Search among crystals with the cubic perovskite structure for a specified bulk modulus

The question addressed here is which of 10 crystals with the cubic perovskite structure reaches a bulk modulus of 198.01 GPa, with a tolerance of 7.00 GPa. It is answered by calculating the bulk modulus with SCAN in VASP, candidate by candidate. The volume per atom of each candidate is known from earlier calculations and is listed below.

| candidate | volume per atom (Å³) |
|---|---|
| BaTaO3 | 13.7 |
| SrZrO3 | 14.2 |
| ZrSnO3 | 14.2 |
| PbTiO3 | 12.2 |
| CsCuCl3 | 23.8 |
| PbZrO3 | 14.3 |
| MgTiO3 | 11.1 |
| CsHgCl3 | 30.0 |
| CsCaCl3 | 31.2 |
| CsPbCl3 | 35.8 |

In earlier results for crystals with the cubic perovskite structure, those with a larger volume per atom have, for the most part, a lower bulk modulus. The selection of candidates takes this into account.

Calculated first, CsCuCl3 gives a bulk modulus of 42.83 GPa.

Too low. The search turns to MgTiO3, whose volume per atom of 11.1 Å³ is smaller, and finds 204.56 GPa.

This is close enough to the target of 198.01 GPa, and the search concludes with this crystal after two runs.